# Matching a chosen minimum direct gap among crystals that contain gallium: a worked exercise

Exercise: search 12 crystals that contain gallium for a minimum direct gap of 5.033 eV. The tolerance is 0.100 eV. We calculate one candidate at a time with TPSS in VASP 6.6.1. The crystal structures were relaxed beforehand with PBE. For all candidates, the mean atomic mass is known in advance. The values are as follows.

```
candidate    structure  mean atomic mass (u)
ScAlGa2N4         P4mm                  33.4
AlGa2P3O12          C2                  25.1
Ga2O3             R-3c                  37.5
LaGa2BO6           R32                  38.5
Al3GaIn2N6          Cm                  38.7
Al2GaInSb4          Pm                  90.7
ScGaIn2O6           R3                  44.0
LuAl2GaO6           R3                  39.5
Y2Al3GaN6           Cm                  34.4
ScAlGa2O6           R3                  30.7
Al2Ga2InAs5       Imm2                  68.3
AlGaO3             R-3                  28.9
```

Earlier results give us a guide for crystals that contain gallium. In them, the mean atomic mass and the minimum direct gap mostly move in opposite directions. So a higher mean atomic mass points to a smaller minimum direct gap.

The search begins with LuAl2GaO6, which gives 4.307 eV. The result falls short of the target. The next candidate should have a lower mean atomic mass. We take ScAlGa2O6, whose mean atomic mass is 30.7 u, and obtain 4.008 eV. For ScAlGa2O6, the value went the wrong way. So the mean atomic mass does not fully determine the outcome. The search goes on. We are below the target. We therefore move to a lower mean atomic mass. The candidate AlGa2P3O12 has 25.1 u and gives 5.051 eV. The value matches the target within the tolerance. This crystal is the one sought, found after three runs.